Using r2SCAN in VASP, I look for the pressure at which CoNi (P4/mmm) reaches a lattice parameter c of 3.525 Å, within 0.004 Å. Runs are available at 0, 5, 10 and 15 GPa and at no other settings.

The first run, at 0 GPa, gives 3.601 Å.

My current result is too high, and pressure usually shortens the lattice parameters. I therefore chose 5 GPa and obtained 3.573 Å.

A linear estimate from the two latest runs gives about 13.6 GPa. The closest setting I can use is 15 GPa. It gives 3.525 Å.

This meets the target within the tolerance, which ends the search after three runs.